**Tuning the mean nearest-neighbour distance of ZnSe (zinc blende) through the share of Zn replaced by Mg**

The aim of this part of the work was to locate the share of Zn replaced by Mg for which the mean nearest-neighbour distance of ZnSe (zinc blende) equals 2.4976 Å within a tolerance of 0.0070 Å. The calculations were carried out with PBEsol in CP2K. Since runs are possible only at 0, 25, 50, 75 and 100 %, the answer is restricted to these values.

At 25 %, the initial run gives 2.4776 Å.

As this falls short of the target and the direction of the dependence was not yet known, we made a second run at 75 % and obtained 2.5198 Å.

Drawing a straight line through the last two points suggests that the target is reached at roughly 49 %. At the nearest available setting, 50 %, the calculation yields 2.4992 Å.

This is close enough to the target of 2.4976 Å to fall within the tolerance, which ended the search.